Target: a density of 4.02 g/cm³ for Si7Sn3C2 (P3m1), within 0.02 g/cm³. Parameter: pressure. Method: PET-OMAD-S in UPET. Permitted settings for the runs: 0, 2, 4, 6 and 8 GPa.

The search starts at 0 GPa, with a result of 3.83 g/cm³. So far the value is too low. It is known that pressure raises the density. The next setting is therefore 2 GPa, which gives 3.93 g/cm³. A straight line through the last two points meets the target at about 3.8 GPa, so the next run is at 4 GPa, the nearest available setting. It gives 4.03 g/cm³. The result is within the tolerance, so no further runs are needed. Total: three runs.